Target: minimum direct gap of 1.48 eV, tolerance 0.20 eV. Candidates: 11 crystals of two elements. Method: LDA. Program: GPAW 26.7.0. Calculations are made one candidate at a time. Structural relaxation was performed separately, with PBEsol.

Each candidate is listed with its mean atomic mass, which does not need to be calculated.

| candidate | mean atomic mass (u) |
|---|---|
| GaP (wurtzite) | 50 |
| MgF2 (P3_121) | 21 |
| BeCl2 (P3_121) | 27 |
| NaS (P-62m) | 28 |
| K3Sb (P6_3/mmc) | 60 |
| Si3Ge (R3m) | 39 |
| Si3Sn (P-4m2) | 51 |
| PbF2 (Pnma) | 82 |
| Si3Ge (R3) | 39 |
| Al2O3 (Pbcn) | 20 |
| Si5Sn (I-4m2) | 43 |

Earlier results for crystals of two elements show that those with a higher mean atomic mass mostly have a smaller minimum direct gap. This guides the choice of candidates.

For MgF2, the first crystal calculated, the minimum direct gap comes out as 6.30 eV. The value is too high. Si3Sn, with its higher mean atomic mass of 51 u, is calculated next and yields 0.48 eV. Joining the last two results by a straight line gives a mean atomic mass of about 46 u for the target. The closest candidate left is Si5Sn, at 43 u, which yields 0.22 eV. Si5Sn moves the result in the wrong direction. The rule based on mean atomic mass does not hold in this case, and the search is continued. Since the value falls short of the target, the search moves to a lower mean atomic mass. Si3Ge (R3), at 39 u, gives 0.66 eV. Assuming a linear relation between the last two points gives 32 u. The remaining candidate closest to this in mean atomic mass is NaS (28 u). Its value is 1.61 eV. This crystal is the one sought, and the search ends.